Searching crystals that contain indium for a given density

Out of 10 crystals that contain indium, we want the one with a density of 5.537 g/cm³, give or take 0.090 g/cm³. Each candidate gets its own r2SCAN run in VASP. The table lists the mean atomic mass for each candidate. We have those numbers already.

```
candidate           mean atomic mass (u)
Sc2AlInN4 (P4mm)                   35.97
In2CdGeAs4 (I-42m)                 89.30
AlInCdO4 (R3m)                     45.46
Li5In4 (P-3m1)                     54.89
In6Pd (P4/mmm)                    113.62
Sc3GaIn4N8 (P3m1)                  48.50
AlGa2InSb2As2 (Cm)                 84.33
AlInSbP (R3m)                      73.63
GaInBi2 (P-4m2)                   150.63
AlInCuAuTe4 (I-4)                 114.09
```

In crystals that contain indium, earlier results link the two. A higher mean atomic mass mostly means a higher density. We let that steer the choice.

For AlInSbP, the density is 4.449 g/cm³. That's our starting point.

Too low. So next we want a higher mean atomic mass. That's In6Pd, at 113.62 u. It gives 7.684 g/cm³.

Linear estimate: a mean atomic mass of about 87.08 u. Closest remaining: In2CdGeAs4, at 89.30 u. Value: 5.513 g/cm³.

So this is the crystal we were looking for.